### Selecting one of the crystals that contain magnesium by its basal-plane product of resistivity and mean free path

The aim is to find, among 10 crystals that contain magnesium, one with a basal-plane product of resistivity and mean free path of 13.37 ×10⁻¹⁶ Ω m² ± 0.10 ×10⁻¹⁶ Ω m². Candidates are calculated one by one with PBE in VASP.

The table below lists the volume per atom of each candidate from earlier calculations.

\begin{tabular}{lrr}
\hline
candidate & structure & volume per atom (Å³) \\
\hline
LiMg2Ag3 & P-3m1 & 17.8 \\
MgB2 & P6/mmm & 9.6 \\
MgAg & CsCl type & 18.5 \\
LiMg & P4/mmm & 20.2 \\
LiMg5 & P-62m & 22.2 \\
Li2Mg & I4/mmm & 20.0 \\
MgCd2Ag3 & P-3m1 & 19.1 \\
Li5Mg & P-62m & 20.2 \\
Li2MgAg3 & P-3m1 & 17.0 \\
Mg2CdAg3 & P-3m1 & 18.8 \\
\hline
\end{tabular}

Earlier data on crystals that contain magnesium show a trend. A larger volume per atom mostly comes with a larger basal-plane product of resistivity and mean free path.

A first calculation on Li2Mg gives 8.85 ×10⁻¹⁶ Ω m². This is too low. A crystal with a larger volume per atom is next: LiMg5, with 22.2 Å³. It gives 13.31 ×10⁻¹⁶ Ω m². This crystal is the one that was looked for.